The task: find, among 11 crystals that contain aluminium, one with an elastic constant C33 of 390.69 GPa, to within 10.00 GPa. Each candidate is calculated separately with SCAN in VASP. We already know the mean nearest-neighbour distance of every candidate from earlier calculations. Here they are.

```
candidate           mean nearest-neighbour distance (Å)
Al3SbAs2 (P3m1)                                    2.49
Al4Sb3As (I-42m)                                   2.55
YAlO3 (R32)                                        2.00
Al3BiSbP (P3m1)                                    2.53
CaZrAl2O6 (P4/mmm)                                 1.96
AlSb (wurtzite)                                    2.67
Al2InAsP2 (I-4m2)                                  2.42
Al2BAsP2 (I-4m2)                                   2.23
MgZrAl2O6 (P4/mmm)                                 1.95
ZrAl2PbO6 (P4/mmm)                                 1.98
AlAs (wurtzite)                                    2.45
```

Earlier results for crystals that contain aluminium give a useful rule. A larger mean nearest-neighbour distance mostly comes with a lower elastic constant C33. So the mean nearest-neighbour distance guides the choice. The search begins with Al2InAsP2, which gives 114.63 GPa. Below the target. Next candidate: MgZrAl2O6, with a smaller mean nearest-neighbour distance of 1.95 Å. Result: 396.86 GPa. This is the crystal we wanted. It took two runs.